Choosing the share of Ga replaced by Al to tune the density of Ga2O3 (R-3c)

Question: which share of Ga replaced by Al gives Ga2O3 (R-3c) a density of 6.2 g/cm³, to within 0.1 g/cm³? Runs with VASP at the PBE level settle it. The calculations are limited to 0, 25, 50, 75 and 100 %.

At 50 %, the starting value is 5.1 g/cm³. Since the value is too low and one run leaves the direction open, we test 75 % and get 4.5 g/cm³. A linear estimate from the last two runs puts the target at about 4 %, so we run the closest setting, 0 %, and get 6.2 g/cm³. The result is within tolerance, which ends the search after three runs.

The table lists every run above in order.

```
share replaced (%)  density (g/cm³)
50                              5.1
75                              4.5
0                               6.2
```